The pressure at which LaAlO3 (cubic perovskite) reaches a given band gap

At what pressure does the band gap of LaAlO3 (cubic perovskite) come to 4.854 eV, within 0.005 eV? This is answered by calculations with G0W0@PBE, carried out in VASP 6.6.1. Before these calculations, all structures were relaxed with a different method, LDA. The data set contains runs for 0, 3, 6, 9 and 12 GPa, and for no other settings.

A first run is made at 0 GPa. It gives 4.825 eV.

The search started at one end of the available settings. That first value is too low, so the remaining candidates all lie on one side, and 6 GPa comes next. Its result is 4.880 eV.

A linear estimate from the last two runs gives about 3.2 GPa. The next run is therefore at 3 GPa, the nearest available setting, and the result is 4.851 eV.

This is within the tolerance, and the search ends after three runs.